# Finding the strain along [110] under uniaxial stress that gives MoO2 (P4_2/mnm) a chosen mean nearest-neighbour distance

We want the mean nearest-neighbour distance of MoO2 (P4_2/mnm) to come to 2.0053 Å, within 0.0010 Å, and ask which strain along [110] under uniaxial stress achieves this. The answer comes from PBE calculations in Quantum ESPRESSO 7.5. The choice is restricted to -3, -2, -1 and 0 %, since these are the only settings at which a run can be made.

The search opens with a run at -2 %, which gives 1.9973 Å. So far the value is too low. Physics gives a clear hint here: stretching a crystal usually moves its atoms apart. Following that hint, we move to 0 % and obtain 2.0125 Å. The last two points, joined by a straight line, reach the target at about -0.9 %. At -1 %, the nearest setting, the result is 2.0047 Å. This result lies within the tolerance, which completes the search.